### Selecting from crystals that contain aluminium by effective electron mass

Which of 10 crystals that contain aluminium has an effective electron mass of 0.31 mₑ, within 0.01 mₑ? We calculate the effective electron mass for one candidate at a time, with r2SCAN in GPAW. The crystal structures come from an earlier relaxation with PBE.

Earlier work gives us the band gap for all candidates. The table collects them.

\begin{tabular}{lrr}
\hline
candidate & structure & band gap (eV) \\
\hline
Mg2TaAlO6 & Fm-3m & 2.39 \\
AlGaSbAs & P3m1 & 0.61 \\
AlGa2InO6 & R3 & 3.06 \\
ScAl5N6 & R3 & 4.43 \\
Al5InN6 & R3 & 3.37 \\
Al2Ga3InP6 & Pm & 1.81 \\
AlAgO2 & R-3m & 1.78 \\
Al6As5P & P31m & 2.14 \\
InAlN2 & Cm & 1.53 \\
Al2GaB3P3N3 & P31m & 1.33 \\
\hline
\end{tabular}

The choice follows a trend from earlier results for crystals that contain aluminium: a larger band gap mostly comes with a larger effective electron mass. InAlN2 goes first. It gives 0.18 mₑ. This is too low. So we pick a crystal with a larger band gap: Mg2TaAlO6, with 2.39 eV. It gives 0.34 mₑ. Fit a straight line to the last two results. The target sits at a band gap of about 2.23 eV. Al6As5P, with 2.14 eV, is the best match left and yields 0.31 mₑ. This crystal meets the target. No further calculation is needed.